Adjusting the biaxial strain in the (001) plane to set the minimum direct gap of PtO2 (Pnnm)

Calculations with r2SCAN in VASP were made to find at which biaxial strain in the (001) plane the minimum direct gap of PtO2 (Pnnm) would come to 1.07 eV, with a tolerance of 0.01 eV. No settings other than -2.4, -1.2, 0, +1.2 and +2.4 % could be used for the runs.

Starting at -2.4 %, the calculation gave 1.14 eV. The first run used the extreme setting at one end of the available range, and its value was already too high. Only settings on one side of it could therefore bring the value down, and the next run used 0 %, which gave 1.09 eV. By a linear estimate through the last two points, the target lay at about +1.0 %. At +1.2 %, the nearest setting that could be used, the result was 1.07 eV. The result was therefore close enough to the target of 1.07 eV, and no further runs were made.